This search targets a formation energy of -0.4315 eV/atom, within 0.0200 eV/atom, among 9 crystals of the CsCl type that contain cobalt. Each candidate is calculated separately with SevenNet-l3i5 in SevenNet 0.13.0.

Previous calculations provide the following values of mean nearest-neighbour distance for the candidates:

| candidate | mean nearest-neighbour distance (Å) |
|---|---|
| TiCo | 2.579 |
| CoRu | 2.495 |
| FeCo | 2.462 |
| CoGe | 2.522 |
| CoPt | 2.605 |
| CoSi | 2.410 |
| CoSn | 2.732 |
| AlCo | 2.472 |
| CoW | 2.604 |

The choice of the next candidate follows a trend seen in earlier results for crystals of the CsCl type that contain cobalt: a larger mean nearest-neighbour distance mostly accompanies a higher formation energy. The first candidate is CoSn, with a formation energy of 0.0974 eV/atom. Since the value lies above the target, we choose TiCo, a crystal with a smaller mean nearest-neighbour distance (2.579 Å). It returns -0.4369 eV/atom. This is the crystal sought, and the search ends after two runs.